Calculations with PBE, carried out in VASP, were used to determine the strain along [11-20] under uniaxial stress at which the volume per atom of VMnN2 (R-3m) equals 8.64 Å³ within 0.01 Å³. The search is restricted to the computed settings, namely -3, -2, -1 and 0 %.

The search begins at 0 %, where the result is 8.73 Å³.

As stretching a crystal usually gives it more volume, and the value obtained so far was too high, the search continued with -2 %. The result was 8.64 Å³.

This value lies within the tolerance of the target, and the search stops after two runs.